## Finding the right biaxial strain in the (0001) plane for a chosen volume per atom in CoCuPt (P3m1)

The goal is a volume per atom of 13.18 Å³ for CoCuPt (P3m1), give or take 0.04 Å³. The question is what biaxial strain in the (0001) plane gets there. We use PBE calculations in VASP to find out. Runs were possible at a fixed set of settings only. These were 0, +1.5, +3 and +4.5 %.

A first calculation at +4.5 % gives 13.92 Å³. It is known that stretching a crystal usually gives it more volume. With the value too high, the search turns to +1.5 %. The result there is 13.44 Å³. A linear estimate from the last two results points to about -0.1 %. We run the closest setting, 0 %, and get 13.18 Å³. The value is within the tolerance. No further runs are needed.